## Finding a target maximum zone-centre phonon frequency without LO shift among crystals that contain bismuth

We search among 10 crystals that contain bismuth for one with a maximum zone-centre phonon frequency without LO shift of 594 cm⁻¹. A difference of 20 cm⁻¹ is allowed. Each candidate is calculated in turn with SevenNet-0 in SevenNet. Below is the bulk modulus of each candidate, as found in earlier calculations.

```
candidate         structure  bulk modulus (GPa)
YRuBi          half-Heusler                  84
Bi4PIO4                C2/m                  51
AlInBiAs                 Pm                  42
Sc2InBiN4            P4/mmm                 176
Mg10GaBi                 C2                  37
ScAlInBiO6               R3                 118
Bi4PBrO4               C2/m                  67
NaTi4BiO8               R3m                 122
La2TiBiO6                R3                  65
Ba2SrCaAg4Bi4          C2/m                  33
```

For crystals that contain bismuth, earlier results link bulk modulus and maximum zone-centre phonon frequency without LO shift. Where the bulk modulus is higher, the maximum zone-centre phonon frequency without LO shift is mostly higher too. This helps us pick candidates.

The first candidate is Bi4PBrO4. Its maximum zone-centre phonon frequency without LO shift comes out as 433 cm⁻¹.

The result is too low. A crystal with a higher bulk modulus should help. We choose ScAlInBiO6, at 118 GPa, and get 599 cm⁻¹.

The result is close enough to 594 cm⁻¹, and the search stops here.